This section concerns the pressure needed for the lattice parameter a of Ta2Re2Te7Se (P3m1) to reach 3.626 Å, within a tolerance of 0.005 Å. I ran r2SCAN+rVV10 calculations in the unnamed code at successive settings. Calculations can be carried out only at the following settings: 0, 1.5, 3 and 4.5 GPa.

The first run, at 1.5 GPa, gave 3.609 Å. The value obtained so far was too low. Since pressure usually shortens the lattice parameters, I chose 0 GPa as the next setting, which gave 3.636 Å. For the adjacent settings 0 GPa and 1.5 GPa, the results enclose 3.626 Å but remain outside the tolerance. I found the closest agreement for 0 GPa, with 3.636 Å. Linear interpolation between 0 GPa and 1.5 GPa suggests that the target corresponds to about 0.6 GPa.